To find the biaxial strain in the (001) plane that brings the minimum direct gap of Ag2BrCl (Imma) to 0.742 eV (tolerance 0.004 eV), we ran a series of PBEsol calculations in SIESTA. For the geometries, we relied on an earlier relaxation with PBE. Within this study, runs can be made at 0, +1.2, +2.4 and +3.6 % and at no other setting.

Our initial setting of +2.4 % gives 0.710 eV. Being too low, the result alone does not indicate the way to go, so we tried +3.6 % next and obtained 0.670 eV. The linear estimate from the last two runs is about +1.4 %. Choosing the nearest setting, +1.2 %, gives 0.740 eV. This lies within the tolerance, and the search for 0.742 eV ended after three runs.